**Finding the right biaxial strain in the (001) plane for a chosen volume per atom in Cd2Rh (P4/mmm)**

At which biaxial strain in the (001) plane does the volume per atom of Cd2Rh (P4/mmm) reach 20.34 Å³, within 0.04 Å³? Calculations with WC in SIESTA 5.4.2 can answer this. Runs were possible at a fixed set of settings only. These were -0.8, 0, +0.8 and +1.6 %.

We start at −0.8 %. The result is 20.28 Å³. The search tries +0.8 % next and gets 20.62 Å³. The reason for this choice is simple. The value was too low, and stretching a crystal usually gives it more volume. Somewhere between −0.8 % and +0.8 % is the right setting. We test 0 % and get 20.46 Å³. Between −0.8 % and 0 % there are no other settings to try. Their results fall on either side of 20.34 Å³, but neither is close enough. The nearer one is −0.8 %, which gives 20.28 Å³. A straight line between the two results crosses the target at about −0.53 %.